**Films that contain arsenic: looking for a chosen ionisation energy**

The question now is which of 9 films that contain arsenic has an ionisation energy of 5.040 eV, to within 0.040 eV. I calculate the ionisation energy with WC in GPAW, one candidate at a time. I should add that the structures themselves were relaxed earlier with PBE, not with the method used for these values. The table below lists the band gap of every candidate, taken from earlier calculations.

```
candidate,crystal structure,film,band gap (eV)
GaInSbAs(11-20),R3m,6.6 Å,0.2
Ga2AsN(11-20),P3m1,7.3 Å,0.6
Ga5AsP4(010),Cm,3.9 Å,1.8
Al3AsP2(100),Imm2,11.8 Å,1.1
InAs(110),zinc blende,4.4 Å,1.5
InBBiAs(11-20),R3m,8.3 Å,0.5
Ga2AsP(11-20),R3m,4.0 Å,1.8
Ga3SbAsP(100),Imm2,8.2 Å,0.6
Al3SbAs2(11-20),P3m1,8.3 Å,0.9
```

Earlier results tell me that, for films that contain arsenic, the ionisation energy mostly follows the band gap. This guides which candidate I try next.

The first candidate is Ga2AsP(11-20). It gives 5.462 eV. Since the value lies above the target, I choose a crystal with a smaller band gap. This is InAs(110) (1.5 eV), which gives 5.062 eV. That is within the tolerance, so this is the crystal I was looking for.